### Finding the share of S replaced by P at which LaS (rock salt) reaches a set maximum zone-centre vibration frequency

I want the share of S replaced by P that brings the maximum zone-centre vibration frequency of LaS (rock salt) to 248.64 cm⁻¹, within 2.00 cm⁻¹, and I find it through PBEsol calculations in VASP. In this workflow I am limited to the settings 0, 25, 50, 75 and 100 %.

The run at 100 % comes first and gives 222.11 cm⁻¹. Because the first run, at the end of the range, gave a value that was too low, I could only move in one direction. I chose 50 % and obtained 249.90 cm⁻¹.

This result is close enough to the target of 248.64 cm⁻¹, and I end the search after two runs. If I interpolate between the runs, exactly 248.64 cm⁻¹ corresponds to roughly 52.3 %.